# Searching crystals of space group R3 for a given minimum direct gap

The question is which of 13 crystals of space group R3 has a minimum direct gap of 0.675 eV, within 0.100 eV. The minimum direct gap is calculated with PBE in VASP, for one candidate at a time. Before these calculations, the structures were relaxed with PBEsol. The table lists each candidate with its mean atomic mass, which is already known.

| candidate | mean atomic mass (u) |
|---|---|
| MgZnGe2O6 | 33 |
| Ge3Sn3N8 | 49 |
| ZnCdSi2Se6 | 71 |
| Li7TaO6 | 23 |
| Li2BiSbO6 | 44 |
| ZnCdSi2S6 | 43 |
| AlGa2InO6 | 38 |
| ZnCdSi2O6 | 33 |
| ZnCdSn2O6 | 51 |
| Li2NbBiO6 | 41 |
| Hf3Ge3N8 | 62 |
| CdPO3 | 38 |
| AlGaIn2S6 | 52 |

Earlier results for crystals of space group R3 show that those with a higher mean atomic mass mostly have a smaller minimum direct gap. This guides the choice. The search starts with AlGa2InO6. It gives 2.815 eV. Since this is too high, Hf3Ge3N8 is chosen next. Its mean atomic mass, 62 u, is higher. It gives 1.440 eV. This is too high. So the next candidate should have a higher mean atomic mass. It is ZnCdSi2Se6, with a mean atomic mass of 71 u. It gives 0.621 eV. So this crystal meets the target of 0.675 eV. The search stops.